Calculations with PBEsol in the unnamed code are used to find out which share of Si replaced by Ge brings the mean nearest-neighbour distance of SiC (P6_3mc) to 1.932 Å, to within 0.005 Å. Only a fixed set of settings is available for the runs, namely 0, 25, 50, 75 and 100 %.

Starting at 25 %, the calculated value is 1.893 Å.

The value is below the target. Since a single run does not show the direction, a second run at 75 % is needed, and it gives 1.930 Å.

The result is within the tolerance, so the search is complete after two runs.